For Sr2CaTi3O9 (P4/mmm), the pressure is varied until the density equals 4.825 g/cm³ within 0.007 g/cm³. Each run is a PBEsol calculation in VASP. Runs are available only at the following settings: 0, 1.5, 3, 4.5 and 6 GPa.

A first calculation at 3 GPa returns 4.845 g/cm³. The current value is too high. Since pressure raises the density, the next run uses 0 GPa. It gives 4.770 g/cm³. From a straight line through the two latest results, the target falls at roughly 2.2 GPa. The closest available setting is 1.5 GPa. It yields 4.808 g/cm³. The results for the adjacent settings 1.5 GPa and 3 GPa enclose 4.825 g/cm³, yet each lies outside the tolerance. The closest result belongs to 1.5 GPa and amounts to 4.808 g/cm³. Joining the two results by a straight line gives an estimate of about 2.2 GPa for the target.

The table below lists every run described above, in order of execution.

```
pressure (GPa)	density (g/cm³)
3	4.845
0	4.770
1.5	4.808
```